You wanted to know what biaxial strain in the (0001) plane brings the in-plane stress of Si7Ge (R3m) to -1.746 GPa, give or take 0.300 GPa. I ran PET-OMat-S calculations in UPET to find out. Bear in mind that the only settings available for runs are -1.6, -0.8, +0.8 and +1.6 %.

At +0.8 %, the starting point, the result was 1.591 GPa. So far the value had come out too high. As more stretching needs more tensile stress, the sensible next step was -1.6 %, and that run gave -3.357 GPa.

Drawing a straight line through the last two results gives about -0.82 % for the target. The closest setting I could use was -0.8 %, and there the result was -1.623 GPa. That falls within the tolerance, so no further runs were needed.